The question was which of 12 crystals of four elements has a bulk modulus of 188.57 GPa, within 6.00 GPa. We calculated the bulk modulus for one candidate at a time with PBE in the unnamed code.

From earlier calculations we had the following values of mean nearest-neighbour distance for the candidates.

```
candidate,structure,mean nearest-neighbour distance (Å)
In6SbAs3P2,Cm,2.64
Ti2AlCuO6,R3,1.91
Al2Ga2SbAs3,R3m,2.50
AlInBiP,R3m,2.53
Ba2TiPbO6,P4mm,2.15
Sr2SnSbP2,P4mm,2.68
Y2Sc3GaN6,R3,2.10
Ga2In2Sb3P,R3m,2.63
ZrHf2SnO8,Cm,2.07
Nb2NiWMo4,P4/mmm,2.74
ZrTiInN,P-6m2,2.40
Cs6TeSF2,Fm-3m,3.15
```

Among crystals of four elements, a larger mean nearest-neighbour distance had mostly gone with a lower bulk modulus in earlier results, and we chose candidates accordingly. First calculated was In6SbAs3P2, with a bulk modulus of 48.91 GPa. The value was below the target. We moved to a smaller mean nearest-neighbour distance and took Ti2AlCuO6 (1.91 Å), which gave 186.20 GPa. It was within the tolerance, so this crystal was the one sought and the search stopped.